Minimum direct gap of Si5GeN8 (Pm) as a function of biaxial strain in the (010) plane

For Si5GeN8 (Pm), I searched for the biaxial strain in the (010) plane that gives a minimum direct gap of 5.70 eV, within 0.01 eV. The runs used HSE06+D3(BJ) in VASP. I took structures that had already been relaxed with r2SCAN. I can only run it at -3, -2, -1 and 0 %.

Starting at 0 %, I got 5.83 eV. Since the first run already used a setting at the end of the range, there was nowhere to go but back. Its value had been too high. I moved to -1 %. That run gives 5.80 eV. Still short of the target, though in the right direction. At -2 % the result is 5.70 eV. That is within the tolerance, so the search stops here.

I have put every run in the table below, in order.

```
strain (%),minimum direct gap (eV)
0,5.83
-1,5.80
-2,5.70
```